Calculations with G0W0@r2SCAN in VASP are used to find, among 11 crystals of space group C2/m, a crystal whose minimum direct gap equals 2.8 eV to within 0.3 eV. Only one candidate is calculated at a time. All calculations were performed on structures previously relaxed with r2SCAN.

The following table gives the known mean atomic mass of each candidate.

```
candidate   mean atomic mass (u)
LiN3                        12.2
Si4Sn                       46.2
Sc2GaInN4                   41.3
NaN3                        16.3
Ga2O3                       37.5
GaSbO4                      42.6
Al2O3                       20.4
In2O3                       55.5
Sr2Sb2S3O2                  60.8
YSc2InN4                    43.7
Si4Ge                       37.0
```

The choice of the next candidate was guided by earlier results for crystals of space group C2/m, according to which the minimum direct gap mostly falls as the mean atomic mass rises. The search is started with YSc2InN4, which gives 2.1 eV. As the value falls short of the target, a candidate with a lower mean atomic mass is chosen, namely Sc2GaInN4 (41.3 u), which yields 3.0 eV. This crystal is thus the one sought, and no further candidates were calculated. In total, two runs were made.